We search 16 crystals of space group P-4m2 for a maximum zone-centre phonon frequency without LO shift of 305.3 cm⁻¹, within 30.0 cm⁻¹, with one LDA calculation in CP2K per candidate.

For all candidates, the mean atomic mass is known beforehand and listed below.

| candidate | mean atomic mass (u) |
|---|---|
| SiGeSn2 | 85 |
| TiSi2SnO8 | 29 |
| AlInP2 | 51 |
| Hg2TeS | 140 |
| In2SbP | 96 |
| Ga3AlN4 | 37 |
| AlBN2 | 16 |
| ScInN2 | 47 |
| In2AsP | 84 |
| Zn3CdO4 | 47 |
| Al2SbP | 52 |
| SiGe2Pb | 95 |
| GaInSb2 | 107 |
| ZnSnSe2 | 86 |
| AlBP2 | 25 |
| Si3Ge | 39 |

Previous results for crystals of space group P-4m2 link a higher mean atomic mass mostly to a lower maximum zone-centre phonon frequency without LO shift, and the choice is based on this.

1. For the first candidate, ScInN2, the maximum zone-centre phonon frequency without LO shift is 602.2 cm⁻¹.
2. Too high. The next candidate has a higher mean atomic mass: In2AsP, at 84 u, gives 305.5 cm⁻¹.

This is the crystal sought, and the search ends.